**Setting biaxial strain in the (111) plane so that Si (diamond) has the wanted strain normal to the plane**

Which biaxial strain in the (111) plane gives Si (diamond) a strain normal to the plane of −0.89 %, within 0.09 %? Each run is a PBEsol calculation in VASP. The available settings are -2, -1, +1 and +2 %, and no runs can be made at other values.

Starting at +1 %, the result is −0.45 %. The value so far is too high. Since a crystal that is stretched in a plane usually gets thinner across it, the next setting is +2 %, which gives −0.88 %. Within tolerance at +2 % (−0.88 %). Total: two runs.